**Finding a target longitudinal speed of sound among crystals of the Cu3Au type**

Among 10 crystals of the Cu3Au type, I searched for a longitudinal speed of sound of 4.981 km/s within 0.070 km/s, running SevenNet-l3i5 in SevenNet 0.13.0 for one candidate at a time. Each candidate already has a calculated volume per atom from earlier work. These are the values:

| candidate | volume per atom (Å³) |
|---|---|
| Ag3Pt | 17.3 |
| Fe3Sb | 13.6 |
| Ni3Sb | 12.9 |
| Pd3Ir | 15.2 |
| InPt3 | 16.7 |
| TaIr3 | 15.2 |
| TaCo3 | 12.1 |
| CaSn3 | 27.3 |
| Au3Pt | 17.3 |
| Cu3Pt | 12.9 |

The choice is guided by earlier results for crystals of the Cu3Au type, where a larger volume per atom mostly came with a lower longitudinal speed of sound.

First candidate: Ag3Pt, with a longitudinal speed of sound of 3.769 km/s. Since the value is too low, a smaller volume per atom is needed. Ni3Sb, with 12.9 Å³, gives 5.019 km/s. This crystal meets the target within the tolerance. Total: two runs.